**Which of the crystals of four elements has the wanted formation energy**

This search looks among 13 crystals of four elements for one with a formation energy of −0.74 eV/atom, within 0.08 eV/atom. Candidates are calculated one by one with PBEsol in Quantum ESPRESSO. The table below shows the mean nearest-neighbour distance for each candidate. The values come from earlier calculations.

\begin{tabular}{lr}
\hline
candidate & mean nearest-neighbour distance (Å) \\
\hline
LaCN2Cl (P2\_1/m) & 1.8444 \\
Ti4NiPt3Ge4 (R3m) & 2.4973 \\
BeCd3SeS3 (R3m) & 2.2942 \\
ScAlBi2O6 (R-3) & 2.0318 \\
Cs3RbAs4O8 (Pm) & 2.0616 \\
Na2PClO8 (P3) & 1.6156 \\
Al4Sb2AsP (P-42m) & 2.4835 \\
La2TiNiO6 (P4/mmm) & 2.0630 \\
Hf2TaWC4 (C2/m) & 2.2216 \\
Ti4Zn3SnO12 (Im-3) & 2.0082 \\
GaInCdSe4 (I-4) & 2.4806 \\
PtPbTeSe (P4/mmm) & 2.8574 \\
ScAlCO (R-3m) & 1.9884 \\
\hline
\end{tabular}

We choose candidates using a trend in earlier results for crystals of four elements. In these, the formation energy is mostly higher when the mean nearest-neighbour distance is larger.

1. First, GaInCdSe4 is calculated. The result is −0.56 eV/atom.
2. The result is above the target. The next choice is BeCd3SeS3, with a smaller mean nearest-neighbour distance of 2.2942 Å. It gives −0.67 eV/atom.

This crystal is the one we looked for. The search ends here.